### Effective electron mass among crystals that contain lead

We seek, among 14 crystals that contain lead, a crystal whose effective electron mass is 0.669 mₑ to within 0.020 mₑ. Each candidate is calculated in turn using PBE in GPAW 26.7.0. The crystal structures were relaxed beforehand with PBEsol.

Earlier calculations give the following values of minimum direct gap for the candidates.

\begin{tabular}{lrr}
\hline
candidate & structure & minimum direct gap (eV) \\
\hline
WPbO5 & I4mm & 0.6 \\
MgPbSe2 & R-3m & 0.9 \\
ZrSnPb2O6 & Fm-3m & 2.5 \\
BaHf2PbO6 & Pmm2 & 3.7 \\
Cs2CdPbCl6 & P4/mmm & 2.4 \\
Ba3ZrPb2O9 & P-3m1 & 1.2 \\
PbF2 & P4\_12\_12 & 4.3 \\
Sr2TiPbO6 & P4mm & 1.5 \\
Pb3SeS2 & P31m & 1.2 \\
Sr2TiPbO6 & I4/m & 1.8 \\
HfTiPb2O6 & Fm-3m & 2.5 \\
Li8PbO6 & R-3 & 2.8 \\
PbZrO3 & P4mm & 2.6 \\
HgPb3SeS3 & Pm & 1.2 \\
\hline
\end{tabular}

For crystals that contain lead, earlier results indicate that the effective electron mass is mostly larger where the minimum direct gap is larger. The choice of candidates follows this trend.

A first calculation, for BaHf2PbO6, yields an effective electron mass of 0.909 mₑ.

This result is too high. A crystal with a smaller minimum direct gap is tried next. That is PbZrO3, with a minimum direct gap of 2.6 eV. It gives 0.331 mₑ.

Linear estimate from the last two points: a minimum direct gap of about 3.2 eV. The closest remaining candidate is Li8PbO6, at 2.8 eV, which gives 0.681 mₑ.

This is the required crystal. The search took three runs.